Among 14 crystals that contain silicon, the aim was a minimum direct gap of 2.332 eV to within 0.200 eV. Each candidate was calculated in turn with LDA in GPAW. Structural relaxation had been done separately, with PBE.

The table gives the mean atomic mass of each candidate, known in advance.

```
candidate  structure  mean atomic mass (u)
Si2GeSnO8         P1                  31.3
ZrSi2O6         C222                  27.0
ZrSiC2           R3m                  35.8
AlTlSiO4        P6_3                  46.2
SiO2          P6_322                  20.0
SiCO4            I-4                  17.3
Si3Ge3N8         P-6                  29.6
Hf3Si3N8          Pm                  52.3
MgHfSi2O7         C2                  33.7
Zr3Si3N8        Imm2                  33.6
Zr2SiGeO8       Cmmm                  34.3
SiGe3O8         C2/m                  31.2
Si3Ge5          P3m1                  55.9
BaSi2           Pnma                  64.5
```

We relied on a trend seen earlier for crystals that contain silicon, where those with a higher mean atomic mass mostly had a smaller minimum direct gap.

The minimum direct gap of ZrSi2O6, the first candidate, was 5.009 eV.

The value exceeded the target, so we moved to a higher mean atomic mass and took AlTlSiO4 (46.2 u), which gave 4.102 eV.

Too high: the next choice was Si3Ge5, whose mean atomic mass was higher at 55.9 u. The result was 0.271 eV.

Following a straight line through the last two points to a mean atomic mass of about 50.7 u, we chose Hf3Si3N8 (52.3 u). The result was 1.970 eV.

The search ended without a match. Going by the results so far and the rule that guided the search, the wanted crystal should have had a mean atomic mass between 46.2 u and 52.3 u, but none of the untried candidates fell in that range. The closest result was that of Hf3Si3N8, at 1.970 eV.